Using rigid-ion Morse in LAMMPS, I look for the pressure at which Ca2SiO4 (I4/mmm) reaches a lattice parameter c of 11.943 Å, within 0.010 Å. I can run calculations only at the following settings: 0, 4, 8 and 16 GPa.

Starting at 0 GPa, I get 12.212 Å.
So far the result is too high. Because pressure usually shortens the lattice parameters, the next run used 4 GPa. It gives 12.139 Å.
Drawing a straight line through the last two results puts the target near 14.7 GPa. At 16 GPa, the nearest setting, I obtain 11.950 Å.
This meets the target within the tolerance, which ends the search after three runs.